Among 14 crystals that contain indium, we seek one with a maximum zone-centre phonon frequency without LO shift of 288.8 cm⁻¹ within 20.0 cm⁻¹. The calculations use r2SCAN as implemented in the unnamed code, one candidate at a time. Previous calculations provide the bulk modulus for all candidates. The table below collects them.

```
candidate,bulk modulus (GPa)
GaIn3N4 (P3m1),149.0
AlGa3In2N6 (P3m1),173.4
ScInN2 (P4/mmm),198.3
InP (wurtzite),68.1
LiInCo4Se8 (F-43m),78.2
In2CuAu (P-3m1),84.7
In2O3 (R-3c),176.5
In2Cd (antifluorite),41.2
YAlInN3 (P3m1),195.4
Mg3ZnIn2 (P-62m),46.6
Sc2InCuO4 (P-6m2),138.3
Y3InN4 (I4/mmm),167.9
AlInAsP (Pmm2),72.5
GaInAs2 (R3m),62.5
```

In earlier results for crystals that contain indium, a higher bulk modulus usually accompanies a higher maximum zone-centre phonon frequency without LO shift. Candidates are chosen with this in mind.

Our first candidate, Sc2InCuO4, yields 717.5 cm⁻¹. The value lies above the target, so we move to a lower bulk modulus. In2Cd has 41.2 GPa and gives 117.3 cm⁻¹. A straight line through the last two results puts the target at a bulk modulus of about 68.9 GPa. Among the remaining candidates, InP comes nearest, at 68.1 GPa. It gives 332.2 cm⁻¹. A linear estimate from the last two results suggests a bulk modulus near 62.7 GPa. The closest remaining candidate is GaInAs2, with 62.5 GPa. Its result is 248.2 cm⁻¹. The search ends without a match. The results so far and the search rule place the wanted crystal at a bulk modulus between 62.5 GPa and 68.1 GPa. No untried candidate has a bulk modulus in that range. The closest result was that of GaInAs2, at 248.2 cm⁻¹.